Selecting from crystals of space group P-6m2 by formation energy

We seek a crystal among 10 crystals of space group P-6m2 with a formation energy of -0.3936 eV/atom, within 0.0600 eV/atom. The formation energy is computed for one candidate at a time. The calculations use AM05 in SIESTA.

The mean nearest-neighbour distance of every candidate is known from earlier calculations. It is shown below.

| candidate | mean nearest-neighbour distance (Å) |
|---|---|
| Ag2AuSn | 2.90 |
| NbW2CN2 | 2.18 |
| Na6SeC | 2.68 |
| NbVN2 | 2.11 |
| Co3Si2 | 2.26 |
| Ag2AuPd | 2.81 |
| InAg2Au | 2.89 |
| InNi9Sn2 | 2.47 |
| ScAlBi2O6 | 2.06 |
| Pd3Si2 | 2.49 |

Earlier results for crystals of space group P-6m2 show a pattern. Those with a larger mean nearest-neighbour distance mostly have a higher formation energy. This guides the choice. NbVN2 is calculated first. Its formation energy is -1.4488 eV/atom. The value is too low. We choose Pd3Si2, whose mean nearest-neighbour distance is larger, at 2.49 Å. It returns -0.4307 eV/atom. This matches the target of -0.3936 eV/atom. The crystal sought is found after two runs.